A crystal with the wanted minimum optical phonon frequency among crystals of space group Pmn2_1 that contain oxygen

The task here is to pick out, from 12 crystals of space group Pmn2_1 that contain oxygen, one with a minimum optical phonon frequency of 78.5 cm⁻¹ to within 6.0 cm⁻¹. The minimum optical phonon frequency is calculated one crystal after another, using PBEsol in the unnamed plane-wave code. Here is the mean nearest-neighbour distance for each candidate, taken from earlier calculations.

\begin{tabular}{lr}
\hline
candidate & mean nearest-neighbour distance (Å) \\
\hline
Li3PO4 & 1.6924 \\
InHO2 & 1.4318 \\
Li3TaO4 & 1.8932 \\
LuHO2 & 1.4501 \\
VSnO4 & 1.9289 \\
LuTaO4 & 1.9287 \\
NbCrO4 & 1.9127 \\
LaTaO4 & 1.9613 \\
NbVO4 & 1.9160 \\
ScTaO4 & 1.9076 \\
TaCrO4 & 1.9076 \\
SiGeO4 & 1.8135 \\
\hline
\end{tabular}

The choice leans on earlier results for crystals of space group Pmn2_1 that contain oxygen, where a larger mean nearest-neighbour distance has mostly meant a lower minimum optical phonon frequency. I started with InHO2, which gives a minimum optical phonon frequency of 100.8 cm⁻¹. The result is above the target, so the next candidate should have a larger mean nearest-neighbour distance. LuHO2 has 1.4501 Å and comes out at 82.6 cm⁻¹. This result fits, so this crystal is the answer and the search ends.